Among 11 crystals of space group Immm, I look for one with a minimum direct gap of 3.547 eV, allowing 0.100 eV either way. Each candidate is calculated separately with PBE in Quantum ESPRESSO.

The following table lists the formation energy for every candidate, as known from earlier calculations.

| candidate | formation energy (eV/atom) |
|---|---|
| Lu2In3N5 | -0.57 |
| Hf2TiO6 | -3.20 |
| Mg2ZnO3 | -2.22 |
| Hf2SnO6 | -2.74 |
| Zr2HfO6 | -3.39 |
| ZrHf2O6 | -3.43 |
| Lu2InN3 | -1.17 |
| TiGe3O8 | -1.93 |
| Sc6InN7 | -1.59 |
| La3Ge2N3O4 | -1.74 |
| HfGe3O8 | -2.00 |

Among crystals of space group Immm, a higher formation energy mostly goes with a smaller minimum direct gap, as earlier results show. This tells me which candidate to try.

The first candidate is La3Ge2N3O4. Its minimum direct gap comes out as 0.753 eV. The value falls short of the target, so I move to ZrHf2O6, whose formation energy of -3.43 eV/atom is lower. The calculation gives 3.558 eV. With this crystal I have found the one with 3.547 eV, after two runs in all.